**Screening crystals that contain barium by median optical transition energy**

We look among 10 crystals that contain barium for one whose median optical transition energy is 9.23 eV, to within 0.06 eV. Each candidate is calculated separately with HSE06 in VASP. Known minimum direct gaps of the candidates, from earlier calculations:

```
candidate	structure	minimum direct gap (eV)
Ba2HfTiO6	Fm-3m	4.00
Ba2HfTiO6	P4/mmm	3.45
Ba3CdO4	Amm2	1.56
Ba2SnO4	I4/mmm	4.79
Ba2TaBiO6	C2/m	3.60
Ba3PbO4	Amm2	3.28
BaTiO3	P4mm	3.83
BaO	NiAs type	3.87
Ba3SnO4	Amm2	3.23
Ba2BiSbO6	R-3	4.00
```

The choice is guided by earlier results for crystals that contain barium, in which a larger minimum direct gap mostly meant a higher median optical transition energy.

First candidate: BaO. Its median optical transition energy comes out at 9.54 eV.

Too high, so we go to a smaller minimum direct gap: Ba2TaBiO6 (3.60 eV), which gives 8.57 eV.

A linear estimate puts the required minimum direct gap at about 3.78 eV. Among the remaining crystals BaTiO3, at 3.83 eV, is nearest. Its result is 9.21 eV.

That fits, so the search stops with this crystal after three runs.